Tuning the uniaxial stress of CdS (wurtzite) by strain along [0001] under uniaxial stress

Goal: find the strain along [0001] under uniaxial stress at which CdS (wurtzite) has a uniaxial stress of 0.93 GPa, within 0.10 GPa. We use r2SCAN calculations in the unnamed plane-wave code. Values are available at -2, -1, +1 and +2 %. Other settings have no entries.

At +1 %, the first run gives 0.65 GPa. The value so far is too low. Since more stretching needs more tensile stress, the next run uses +2 %. It gives 1.33 GPa. The search ends without a match. The target, 0.93 GPa, falls between the results for +1 % and +2 %. These are neighbouring settings, but neither is close enough. +1 % comes closest, at 0.65 GPa. Linear interpolation puts the target near +1.4 %.